This search covers 9 crystals of space group R-3m. The target is a maximum zone-centre phonon frequency without LO shift of 668.17 cm⁻¹, within 20.00 cm⁻¹, and each candidate gets its own LDA run in the unnamed plane-wave code.

Earlier calculations provide the following values of mean nearest-neighbour distance for the candidates.

| candidate | mean nearest-neighbour distance (Å) |
|---|---|
| GaCuO2 | 1.8551 |
| LaCuO2 | 1.9256 |
| TiCu | 2.6113 |
| TiWC2 | 2.1378 |
| Au4C3 | 2.0769 |
| HfWC2 | 2.1964 |
| Y2ScGaN4 | 2.2561 |
| ZrWC2 | 2.2039 |
| CdPbTe2 | 3.0317 |

In crystals of space group R-3m, a lower maximum zone-centre phonon frequency without LO shift mostly goes with a larger mean nearest-neighbour distance, according to earlier results. This guides the search. For TiWC2, the first candidate, the maximum zone-centre phonon frequency without LO shift is 733.81 cm⁻¹. This is too high, so we pick a crystal with a larger mean nearest-neighbour distance: Y2ScGaN4, at 2.2561 Å. It gives 615.67 cm⁻¹. Fitting a straight line to the last two results points to about 2.2035 Å in mean nearest-neighbour distance. Among those left, ZrWC2 is nearest with 2.2039 Å. Its result is 685.92 cm⁻¹. That is the crystal we were after. The search ends.